### Screening films with (111) faces for a target surface energy

Runs with EAM in LAMMPS are made on 12 films with (111) faces, one candidate at a time, to find one with a surface energy of 1.79 J/m² to within 0.05 J/m². Earlier calculations give the following values of mean nearest-neighbour distance for the candidates.

```json
[
  {"candidate": "Al3Ni(111)", "crystal structure": "Cu3Au type", "film": "11.1 Å", "mean nearest-neighbour distance (Å)": 2.629},
  {"candidate": "Fe3Pd(111)", "crystal structure": "Cu3Au type", "film": "8.6 Å", "mean nearest-neighbour distance (Å)": 2.574},
  {"candidate": "FeCo3(111)", "crystal structure": "Cu3Au type", "film": "6.0 Å", "mean nearest-neighbour distance (Å)": 2.487},
  {"candidate": "Ti3Ag(111)", "crystal structure": "Cu3Au type", "film": "7.1 Å", "mean nearest-neighbour distance (Å)": 2.887},
  {"candidate": "MgAg3(111)", "crystal structure": "Cu3Au type", "film": "9.6 Å", "mean nearest-neighbour distance (Å)": 2.853},
  {"candidate": "W(111)", "crystal structure": "bcc", "film": "14.6 Å", "mean nearest-neighbour distance (Å)": 2.681},
  {"candidate": "Ni(111)", "crystal structure": "fcc", "film": "4.0 Å", "mean nearest-neighbour distance (Å)": 2.472},
  {"candidate": "Cu(111)", "crystal structure": "fcc", "film": "16.5 Å", "mean nearest-neighbour distance (Å)": 2.545},
  {"candidate": "Co3Cu(111)", "crystal structure": "Cu3Au type", "film": "4.1 Å", "mean nearest-neighbour distance (Å)": 2.473},
  {"candidate": "Pd(111)", "crystal structure": "fcc", "film": "20.5 Å", "mean nearest-neighbour distance (Å)": 2.724},
  {"candidate": "Co(111)", "crystal structure": "fcc", "film": "8.1 Å", "mean nearest-neighbour distance (Å)": 2.463},
  {"candidate": "Co3W(111)", "crystal structure": "Cu3Au type", "film": "8.3 Å", "mean nearest-neighbour distance (Å)": 2.468}
]
```

The choice is steered by earlier results for films with (111) faces, in which mean nearest-neighbour distance and surface energy mostly move in opposite directions, a larger mean nearest-neighbour distance going with a lower surface energy.

First up is Pd(111), which gives 1.22 J/m². Since that is too low, Fe3Pd(111) is run next for its smaller mean nearest-neighbour distance (2.574 Å). It gives 1.44 J/m². That is too low, so a crystal with a smaller mean nearest-neighbour distance is next: FeCo3(111), whose mean nearest-neighbour distance is 2.487 Å. It gives 1.81 J/m². That matches the target of 1.79 J/m². Search closed after three runs.